### Finding a wanted density among crystals that contain zirconium

The task is to find which of 11 crystals that contain zirconium has a density of 8.3 g/cm³, within 0.2 g/cm³. The density is calculated for one candidate at a time, with r2SCAN in VASP. Known values of the mean atomic mass for the candidates are these.

```
candidate	structure	mean atomic mass (u)
Zr3CN2	P-3m1	52
ZrHf3WMoN6	R3	83
ZrTi2SiO8	Cmmm	29
ZrNbN2	P4/mmm	53
Zr5HfC2N4	Pm	60
ZrTi6N7	C2/m	34
Zr2Hf3O10	I4/mmm	59
Zr3HfNbC3N2	Imm2	61
ZrHfCo2Ni2Si4	C2/m	62
ZrSnS4	P-4m2	56
ZrSiO4	Pmmm	31
```

Earlier results cover crystals that contain zirconium. In them, a higher density usually accompanies a higher mean atomic mass. That trend guides which candidate comes next. First candidate: Zr3CN2. The calculation gives 7.0 g/cm³. Too low. The next pick is Zr3HfNbC3N2, whose mean atomic mass is higher, at 61 u. The result is 8.3 g/cm³. This is the crystal sought. The search is complete.